## Search for a specified minimum direct gap in crystals that contain aluminium

Which of 14 crystals that contain aluminium has a minimum direct gap of 0.82 eV, within 0.10 eV? We answer this by calculating the minimum direct gap of one candidate after another with PBEsol in GPAW. Prior to these calculations, the structures were relaxed with LDA.

For each candidate, the mean atomic mass is available in advance, as listed below.

| candidate | structure | mean atomic mass (u) |
|---|---|---|
| ScAlN2 | R3m | 24.99 |
| InAlN2 | P3m1 | 42.45 |
| AlIn3B2N6 | P31m | 39.76 |
| AlInS3 | P6_3/mmc | 47.60 |
| Al2GaP3 | P3m1 | 36.10 |
| YScAl2N4 | P2/m | 30.48 |
| Al2GaInN4 | P-42m | 36.82 |
| Ga3AlAs4 | Cm | 66.98 |
| AlGa2In3N6 | P31m | 49.58 |
| Al3Ga3As5P | P3m1 | 57.97 |
| Al2GaInO6 | R3 | 33.45 |
| Al2GaInSe6 | R3 | 71.23 |
| Sc2AlIn3N6 | P31m | 45.45 |
| Al2AsP | P3m1 | 39.96 |

Earlier results for crystals that contain aluminium link a higher mean atomic mass to a smaller minimum direct gap in most cases, and the candidates are chosen accordingly.

As the first candidate, Al2AsP has a minimum direct gap of 1.94 eV.

To lower the result, we select Al3Ga3As5P, with a higher mean atomic mass of 57.97 u. Its value is 1.18 eV.

From the last two results, a linear estimate suggests a mean atomic mass of about 66.50 u. Among the remaining crystals, Ga3AlAs4 (66.98 u) is closest, and its value is 0.76 eV.

This matches the target of 0.82 eV, so the search ends with this crystal.